A search over biaxial strain in the (001) plane for a given maximum zone-centre vibration frequency in Fe (I4/mmm)

The question is at which biaxial strain in the (001) plane the maximum zone-centre vibration frequency of Fe (I4/mmm) reaches 251.95 cm⁻¹, to within 0.90 cm⁻¹. We answer it by calculation with PBE in VASP. The calculations are limited to a fixed set of settings, namely 0, +0.8, +1.6 and +2.4 %, and no values in between are available.

The first run, at 0 %, gives 270.55 cm⁻¹.

With the first run at one end of the range and its value too high, there is only one direction left to search. +0.8 % comes next and yields 265.05 cm⁻¹.

From a linear estimate based on the last two runs, the target should lie near +2.71 %. The run at +2.4 %, as close as the settings allow, gives 252.50 cm⁻¹.

This is within the tolerance, and the search is complete after three runs.